To find the biaxial strain in the (001) plane at which the minimum direct gap of SiGeSnN4 (Pm) is 1.559 eV, within 0.006 eV, I ran a series of calculations with PBE in VASP 6.6.1. Bear in mind that the calculations can be set up at -2, -1, 0, +1 and +2 % and at no other settings.

I started at 0 % and got 1.513 eV. The value was too low. A single run says nothing about the direction, so the second run went to +1 %, where the result was 1.458 eV. A straight line through the last two runs reaches the target at about -0.8 %, and the nearest setting available is -1 %, which gave 1.547 eV. This was in the right direction but still short, so I continued to -2 % and got 1.561 eV. Since this lies within the tolerance, the search was complete after four runs. Interpolating between the runs, exactly 1.559 eV would be reached at about -1.86 %.

Below is the full list of those runs, kept in the order in which they were made.

| strain (%) | minimum direct gap (eV) |
|---|---|
| 0 | 1.513 |
| 1 | 1.458 |
| -1 | 1.547 |
| -2 | 1.561 |